Finding the strain along [100] under uniaxial stress that gives TaNb3AsP3 (Pmm2) the wanted volume per atom

We look for the strain along [100] under uniaxial stress that gives TaNb3AsP3 (Pmm2) a volume per atom of 16.093 Å³, within 0.009 Å³, using MACE-MPA-0 calculations in MACE. For this exercise, the available settings are limited to -1.5, -0.75, 0, +0.75 and +1.5 %.

The search begins at 0 %, which gives 16.002 Å³. So far the result is too low, and it is known that stretching a crystal usually gives it more volume. The search therefore continues with +0.75 % and obtains 16.049 Å³. Drawing a straight line through the last two results gives an estimate of about +1.45 %. We run at +1.5 %, the nearest available setting, and get 16.098 Å³. That is close enough to 16.093 Å³ to lie within the tolerance, so the search stops after three runs.